## Selecting from films with (110) faces that contain nitrogen by ionisation energy

The aim is to find, among 8 films with (110) faces that contain nitrogen, a crystal whose ionisation energy is within 0.1 eV of 6.4 eV. Each candidate is calculated in turn with HSE06@PBE in GPAW. Structural relaxation was carried out beforehand with LDA.

The band gap of each candidate, known from earlier calculations, is listed below.

| candidate | crystal structure | film | band gap (eV) |
|---|---|---|---|
| Si6AsN5O3(110) | – | 14 Å, As at the surface | 1.540 |
| LiSi2N3(110) | Cmc2_1 | 13.7 Å | 5.089 |
| Si6SbN5O3(110) | – | 14 Å, Sb at the surface | 1.228 |
| Si6PN5O3(110) | – | 14 Å, P at the surface | 2.922 |
| GaN(110) | – | 8 Å, Ga at the surface | 2.872 |
| Si2N2O(110) | Cmc2_1 | 18.7 Å | 5.306 |
| AlN(110) | zinc blende | 4.6 Å | 2.902 |
| Al2Ga3N5(110) | – | 8 Å, Al at the surface | 2.935 |

Since earlier results for films with (110) faces that contain nitrogen show that a larger band gap mostly goes with a higher ionisation energy, the choice follows this trend. We start with AlN(110), whose ionisation energy comes out as 6.0 eV. This is too low, so a crystal with a larger band gap follows: Al2Ga3N5(110) (2.935 eV), which gives 6.2 eV. Being too low, the result calls for a larger band gap. LiSi2N3(110), with 5.089 eV, gives 6.4 eV. This is the crystal sought, and the search ends.